### A screen of crystals of two elements by maximum zone-centre phonon frequency without LO shift

Using LAK in VASP, we calculate the maximum zone-centre phonon frequency without LO shift of 14 crystals of two elements one by one until one reaches 102 cm⁻¹, within 20 cm⁻¹. The table below lists the volume per atom of each candidate, taken from earlier calculations.

| candidate | volume per atom (Å³) |
|---|---|
| TiC (rock salt) | 10.38 |
| TaC (zinc blende) | 14.26 |
| AlN (zinc blende) | 10.51 |
| WO3 (ReO3 type) | 13.89 |
| NbC (rock salt) | 11.48 |
| AlP (wurtzite) | 20.77 |
| GaSb (zinc blende) | 30.64 |
| BP (wurtzite) | 11.81 |
| SiGe (R-3m) | 22.05 |
| LaB6 (Pm-3m) | 10.35 |
| OsSi (CsCl type) | 12.78 |
| ScN (rock salt) | 11.62 |
| RuSi (CsCl type) | 12.58 |
| BaSe (rock salt) | 38.22 |

For crystals of two elements, previous results suggest a simple guide: where the volume per atom is larger, the maximum zone-centre phonon frequency without LO shift is mostly lower. The candidates are picked with this in mind.

The first calculation, for OsSi, gives a maximum zone-centre phonon frequency without LO shift of 237 cm⁻¹. Because this is too high, we try TaC, which has a larger volume per atom (14.26 Å³), and obtain 615 cm⁻¹. The result for TaC moved away from the target, against the rule of thumb, so the volume per atom is not all that counts. The search continues. Since the result lies above the target, we turn to a crystal with a larger volume per atom. This is GaSb, at 30.64 Å³, and it gives 237 cm⁻¹. The last two points, on a straight line, reach the target at a volume per atom near 36.49 Å³. The nearest candidate still untried is BaSe (38.22 Å³), which gives 106 cm⁻¹. This is close enough to 102 cm⁻¹, so this crystal is the answer to the search.